## A search among crystals of four elements for a chosen mean nearest-neighbour distance

In this section I look among 9 crystals of four elements for one whose mean nearest-neighbour distance is 1.644 Å, to within 0.040 Å. Each candidate was calculated in turn with PBE, using VASP 6.6.1. The candidates and their known mean atomic masses are as follows.

\begin{tabular}{lr}
\hline
candidate & mean atomic mass (u) \\
\hline
Zr3Ti4MoSi8 (Pmm2) & 49.1 \\
TiIrRu2O8 (Pmmm) & 47.5 \\
ScAlN2O8 (C2) & 19.0 \\
LiCoPO4 (R-3) & 23.0 \\
ZrHfW2S8 (C2/m) & 74.5 \\
SrTi2PbO6 (Pmm2) & 48.7 \\
PdPt3BiSb7 (R3) & 146.1 \\
In2Ag2Se3S (C2) & 89.3 \\
GaAgSeS (Cc) & 72.2 \\
\hline
\end{tabular}

To choose among the candidates, I rely on a trend seen in earlier results for crystals of four elements: where the mean atomic mass is higher, the mean nearest-neighbour distance is mostly larger as well. The search starts with ZrHfW2S8. Its mean nearest-neighbour distance is 2.461 Å. As the value is too high, I went on to ScAlN2O8, whose mean atomic mass of 19.0 u is lower. The calculation gives 1.468 Å. A straight line through the last two results puts the target at a mean atomic mass of about 28.8 u. Of the remaining candidates, LiCoPO4 comes nearest, at 23.0 u, and it gives 1.664 Å. This crystal is the one sought, and three runs were enough to find it.